A crystal with a chosen minimum direct gap among crystals of three elements

Here is how I searched the 15 crystals of three elements for one with a minimum direct gap of 4.78 eV, to within 0.20 eV. Each minimum direct gap was calculated separately with r2SCAN in the unnamed plane-wave code. Each candidate's formation energy was already available from earlier calculations, and the table below lists them.

| candidate | structure | formation energy (eV/atom) |
|---|---|---|
| LiNbO3 | R-3 | -2.7671 |
| Ge2Sn3O10 | Cmmm | -1.8124 |
| SrSO3 | P2_1/m | -2.3667 |
| Hf3SnO8 | I-42m | -3.2512 |
| Al5As2P3 | Imm2 | -0.6976 |
| Mg5ZnS6 | P4/mmm | -1.5227 |
| FeTeS | Pmn2_1 | -0.2093 |
| MgCd2Se3 | P3m1 | -0.9947 |
| MoSeO6 | Cmmm | -1.0507 |
| Al5As2P3 | I-4m2 | -0.6959 |
| LaYO3 | R32 | -3.7176 |
| Zn5Cd2S7 | R3m | -0.9207 |
| SrMgO4 | I422 | -1.6089 |
| GaInO3 | R3c | -1.9258 |
| InAlN2 | P-6m2 | -0.4631 |

The choice was guided by earlier results for crystals of three elements, where those with a higher formation energy mostly have a smaller minimum direct gap. I started with Hf3SnO8, whose minimum direct gap came out at 4.55 eV. To bring the value up, the next candidate needed a lower formation energy, so I took LaYO3 (-3.7176 eV/atom), which gave 4.73 eV. This time the result was 4.73 eV for LaYO3, close enough to 4.78 eV, and two runs had been enough.